**Finding the pressure that gives ZrTiO4 (P-4m2) a chosen mean nearest-neighbour distance**

We want the pressure at which ZrTiO4 (P-4m2) has a mean nearest-neighbour distance of 1.960 Å. A deviation of up to 0.001 Å is acceptable. The calculations use PET-OMAD-S+D3(BJ) in UPET 0.3.1. Runs are available only at 0, 5, 10 and 20 GPa.

We begin at 0 GPa. The result is 1.976 Å.

At this point the value is too high. A known fact helps here: pressure usually brings the atoms closer together. It points the search toward 5 GPa. The value for 5 GPa is 1.972 Å.

Draw a straight line through the last two results. It meets the target near 20.0 GPa. We run the nearest setting, 20 GPa, and get 1.960 Å.

This meets the target within the tolerance. The search took three runs.